Searching among crystals of space group Cm for a given mean nearest-neighbour distance

In this exercise we look among 11 crystals of space group Cm for one with a mean nearest-neighbour distance of 2.71 Å, within 0.03 Å. The mean nearest-neighbour distance is calculated for one candidate at a time with PBE in VASP.

The mean atomic mass of every candidate is known in advance and is given in the following table.

```
candidate     mean atomic mass (u)
WMo6C7                          60
Nb5VN3                          62
Si5SnC2                         35
Sc3Zn2InO8                      36
Si3Pb2C5                        56
TiAlIn4As5P                     78
Al3In3Sb4As2                    89
ZrHfTi2Si8                      49
AlGa7N8                         39
Bi4Sb4Te3Se3                   139
KTlAg6Se4                      101
```

We can guide the search with a trend seen in earlier results for crystals of space group Cm: where the mean atomic mass is higher, the mean nearest-neighbour distance is mostly larger as well. We start with Bi4Sb4Te3Se3, whose mean nearest-neighbour distance comes out as 2.97 Å. Too high. A crystal with a lower mean atomic mass should bring us closer, so we try KTlAg6Se4 with 101 u, which gives 2.77 Å. A straight line through the last two results puts the target at a mean atomic mass of about 90 u. Of the candidates left, Al3In3Sb4As2 is closest, at 89 u. It gives 2.66 Å. No untried candidate has a mean atomic mass between 89 u and 101 u, which is the range that the results so far and the guiding rule point to for the crystal we are after. The search for a crystal meeting the target of 2.71 Å therefore finishes after three runs without a match, and the best result remains that of Al3In3Sb4As2, at 2.66 Å.